Ni4CuAgSn2 (R-3m): strain along [0001] under uniaxial stress required for a given volume per atom

Calculations with PBEsol in GPAW 26.7.0 were used to find at which strain along [0001] under uniaxial stress the volume per atom of Ni4CuAgSn2 (R-3m) came to 13.47 Å³, within 0.01 Å³. Calculations could be carried out only at 0, +0.75, +1.5 and +2.25 %.

A first calculation at +0.75 % yielded 13.52 Å³. The value so far was too high. Since stretching a crystal usually gives it more volume, the next run used 0 %, which gave 13.47 Å³. This met the tolerance, and the search stopped after two runs.